The task is to find, among 12 crystals of space group Imm2, a crystal whose density is 6.82 g/cm³ within 0.20 g/cm³. Calculations with PBE in CP2K 2026.2 treat one candidate after another. Each candidate's mean atomic mass is already available, as listed here.

```
candidate	mean atomic mass (u)
Si11Ge3	37.6
Si5Ge	35.5
SiGe7Sn2	77.4
Si2C	22.7
Ge5Sn	80.3
Ga2InSbP2	73.0
Si2N2O	20.0
Al5Sb2As2P	55.9
CrOsW2O12	50.1
ZnHg2Te3	141.6
ZrHfTi2Pb4O12	69.3
AlGaInAs3	72.7
```

Among crystals of space group Imm2, a higher mean atomic mass has mostly gone with a higher density in earlier results, and the search uses this.

The first candidate is Ge5Sn, with a density of 5.09 g/cm³.

Too low. The next candidate should have a higher mean atomic mass, so we take ZnHg2Te3 (141.6 u). Its result is 6.78 g/cm³.

With a value this close to the target of 6.82 g/cm³, this crystal is the answer, found after two runs.